Calculations with r2SCAN in VASP 6.6.1 are used to find, among 14 films that contain lead, one with a band gap of 1.854 eV within 0.060 eV. Each calculation treats a single candidate.

From earlier calculations, the mean nearest-neighbour distance of the candidates is as follows.

| candidate | crystal structure | film | mean nearest-neighbour distance (Å) |
|---|---|---|---|
| MgPb2Te2Se(110) | I4mm | 6.3 Å | 2.8286 |
| Ca2PbO4(010) | Pbam | 14.6 Å | 2.2129 |
| CaCdPb(10-10) | P-62m | 13.3 Å | 3.0765 |
| PbSe(001) | rock salt | 9.3 Å | 2.9880 |
| Pb2TeSe(110) | P4mm | 9.5 Å | 2.9430 |
| Pb4TeSe2S(001) | C2/m | 14.2 Å | 2.8487 |
| SnPb2Te2Se(100) | Imm2 | 8.9 Å | 2.9072 |
| SnPb4Se3S2(11-20) | R-3m | 4.2 Å | 2.7326 |
| Pb4Te2SeS(010) | C2/m | 11.0 Å | 2.9462 |
| PbS(11-20) | P6_3mc | 6.2 Å | 2.6100 |
| PbSO3(010) | P2_1/m | 5.3 Å | 1.6953 |
| MgPbS2(010) | Pmmn | 8.5 Å | 2.6545 |
| Pb5Se2S3(010) | Immm | 6.1 Å | 2.7148 |
| AgPbAsS3(001) | P2_1/c | 10.8 Å | 2.4028 |

Within films that contain lead, those with a larger mean nearest-neighbour distance have in earlier results mostly shown a smaller band gap. The next candidate is chosen with this in mind.

CaCdPb(10-10) is calculated first and gives 0.000 eV. This is too low, so a crystal with a smaller mean nearest-neighbour distance is taken next: Ca2PbO4(010), with a mean nearest-neighbour distance of 2.2129 Å. It gives 1.966 eV. Joining the two most recent results by a straight line indicates a mean nearest-neighbour distance of about 2.2621 Å. Among those left, AgPbAsS3(001) (2.4028 Å) lies nearest and gives 1.896 eV. The crystal thus meets the target of 1.854 eV, and no further candidate is examined.